# Tuning the density of states near the Fermi level of Y (fcc) through the thickness of a film with (001) faces

The aim of this part of the work was to locate the thickness of a film with (001) faces for which the density of states near the Fermi level of Y (fcc) equals 1.93 states/eV per atom within a tolerance of 0.04 states/eV per atom. The calculations were carried out with r2SCAN in the unnamed plane-wave code. Since runs are possible only at 5, 10, 14.9 and 19.9 Å, the answer is restricted to these values.

The search started from 10 Å, which gives a value of 2.20 states/eV per atom.

With the value above the target and only one run available, we probed the dependence with a calculation at 19.9 Å, which gives 1.91 states/eV per atom. The result is thus within the tolerance, and the search concluded after two runs in total.